Our target is a density of 6.951 g/cm³, within 0.400 g/cm³, among 15 crystals that contain cobalt. The density is calculated one crystal at a time with SevenNet-0 in SevenNet. The table below gives the mean atomic mass of each candidate, which is known beforehand.

<table>
<tr><th>candidate</th><th>mean atomic mass (u)</th></tr>
<tr><td>CoWSi4 (P4/mmm)</td><td>59.19</td></tr>
<tr><td>CoNiPt4Ru2 (R-3m)</td><td>137.51</td></tr>
<tr><td>CoIr2 (C2/c)</td><td>147.79</td></tr>
<tr><td>CoIrSi2 (P2_1)</td><td>76.83</td></tr>
<tr><td>ZrCoAs (P4_2/mmc)</td><td>75.03</td></tr>
<tr><td>Co3W (Cu3Au type)</td><td>90.16</td></tr>
<tr><td>TiCo2RuSi4 (R-3m)</td><td>47.39</td></tr>
<tr><td>TaCo2 (cubic Laves)</td><td>99.61</td></tr>
<tr><td>Co8SiGe3 (P-6m2)</td><td>59.79</td></tr>
<tr><td>Ta7Co6 (R-3m)</td><td>124.63</td></tr>
<tr><td>Co10NiPd5 (Pm)</td><td>73.76</td></tr>
<tr><td>Al5Co2 (P6_3/mmc)</td><td>36.11</td></tr>
<tr><td>NbCo3 (P6_3/mmc)</td><td>67.43</td></tr>
<tr><td>CoNiPtSi6 (P3m1)</td><td>53.47</td></tr>
<tr><td>EuCo2Ge2 (I4/mmm)</td><td>83.02</td></tr>
</table>

Earlier results for crystals that contain cobalt show that those with a higher mean atomic mass mostly have a higher density. We use this to guide the choice. The first candidate is NbCo3, and its density comes out as 9.255 g/cm³. Since the result is above the target, we pick CoNiPtSi6, with a lower mean atomic mass of 53.47 u. Result: 6.320 g/cm³. Drawing a straight line through the two latest results, we expect the target near a mean atomic mass of 56.47 u. We take CoWSi4 (59.19 u) and get 6.940 g/cm³. This crystal meets the target, and we stop after three runs.